Which pressure brings the lattice parameter a of MoSe2 (P6_3/mmc) to 3.248 Å? We accept results within 0.002 Å. Each run is done with Quantum ESPRESSO 7.5 at the LDA level. The list of possible settings is fixed: 0, 1, 2 and 4 GPa. Runs at other settings are not possible.

At 2 GPa, the first calculation gives 3.227 Å.

The last result is too low. The relevant physics is that pressure usually shortens the lattice parameters. 0 GPa lies on the side this suggests. Its result is 3.247 Å.

That is close enough to 3.248 Å. We stop after two runs.